### Choosing among crystals that contain gallium to match a set effective electron mass

This page records a search among 14 crystals that contain gallium for an effective electron mass of 0.398 mₑ, with a tolerance of 0.010 mₑ. Each candidate is calculated in turn with TPSS in VASP. Structures were not relaxed in these runs but taken from a prior relaxation with r2SCAN.

We already have the band gaps of all the candidates from earlier work:

| candidate | structure | band gap (eV) |
|---|---|---|
| Al5Ga3Sb7As | P1 | 0.435 |
| Al3Ga2InAs5P | Cm | 1.202 |
| Al2Ga3Sb5 | C2 | 0.742 |
| YGaO3 | C2/m | 3.584 |
| YGaO3 | P6_3/mmc | 2.790 |
| Al2Ga2SbAs2P | Ama2 | 0.826 |
| Ga5As4P | R3m | 0.812 |
| ScGa5N6 | P3m1 | 2.005 |
| Al5Ga3Sb2As6 | Cm | 0.822 |
| Ga5InAs5P | Cm | 0.554 |
| Al2Ga3InAs5P | Cm | 0.830 |
| Al5Ga3As8 | Cm | 1.208 |
| Al5Ga3Sb3As5 | Cm | 0.416 |
| AlGa4InAs5P | Cm | 0.700 |

Earlier results for crystals that contain gallium show that those with a larger band gap mostly have a larger effective electron mass, which guides the choice. The search begins with Al5Ga3Sb3As5, giving 0.061 mₑ. Since the value is too low, a crystal with a larger band gap comes next. That is YGaO3 (C2/m), at 3.584 eV, and it yields 0.391 mₑ. The result meets the target of 0.398 mₑ, so this is the crystal we wanted.